The task is to find the thickness of a film with (11-20) faces at which the electron affinity of Zn2CdHgS4 (P3m1) reaches 3.72 eV, within 0.03 eV. This is determined by calculations with PBEsol in VASP. Runs are limited to 3.9, 5.9, 7.9 and 9.8 Å.

Run 1 at 9.8 Å gives 4.23 eV. Run 1 was made at an extreme setting. Its result exceeds the target, which leaves the settings on one side as the only candidates. 5.9 Å follows and yields 4.00 eV.

The last step went in the right direction but not far enough, so the next run is at 3.9 Å. It gives 3.71 eV. This is within the tolerance, and the search ends.